The task is to find the thickness of a film with (10-10) faces at which Ti2NbAl3 (P-3m1) has a density of states near the Fermi level of 0.78 states/eV per atom, to within 0.01 states/eV per atom, using calculations with PBE in CP2K 2026.2. Before these calculations, all structures were relaxed with a different method, PBEsol. You are limited to the settings 3.9, 7.8, 11.7 and 15.6 Å, and no runs can be made at values in between.

As a starting point we take 11.7 Å, and the result is 0.83 states/eV per atom. Because the result is too high and a single run says nothing about the direction, we add a run at 7.8 Å. The result is 0.87 states/eV per atom. The direction was wrong, so we move to the other side, to 15.6 Å. The result is 0.78 states/eV per atom. That is close enough to the target of 0.78 states/eV per atom, and the search stops after three runs.